**Which of the crystals that contain niobium has the shear modulus we want**

We're looking among 14 crystals that contain niobium for one with a shear modulus of 208.8 GPa, to within 6.0 GPa. We work through them one by one, using PBE in GPAW 26.7.0.

For each candidate, the volume per atom is already known from earlier calculations, as shown in the table.

| candidate | structure | volume per atom (Å³) |
|---|---|---|
| Hf2TaNbC4 | P4/mmm | 11.861 |
| NbNiSi | half-Heusler | 15.177 |
| Nb2MoB6 | R-3m | 9.108 |
| NbMnAlCo | F-43m | 13.153 |
| ZrNbC2 | P4/mmm | 12.032 |
| Nb3W | Fm-3m | 17.423 |
| Na2TaNbO6 | P4/mmm | 12.564 |
| NbWMo2 | Heusler | 16.310 |
| TaNbN2 | P-6m2 | 10.903 |
| NbAlW2 | Heusler | 16.229 |
| TaNbP2 | P-6m2 | 15.993 |
| Ba2YNbO6 | Fm-3m | 15.368 |
| TaNb3P4 | C2 | 15.957 |
| NbVC | P3m1 | 12.598 |

For crystals that contain niobium, a larger volume per atom has mostly gone with a lower shear modulus in earlier results, so that's a useful guide here.

We start with NbWMo2, and its shear modulus comes out at 111.7 GPa. Since the result is below the target, we pick ZrNbC2 with its smaller volume per atom of 12.032 Å³. That gives 192.9 GPa. A straight line through the last two results puts the target at a volume per atom of about 11.194 Å³. The closest remaining candidate is TaNbN2, at 10.903 Å³, and it gives 211.8 GPa. So the search stops here: this crystal is the one, found after three runs.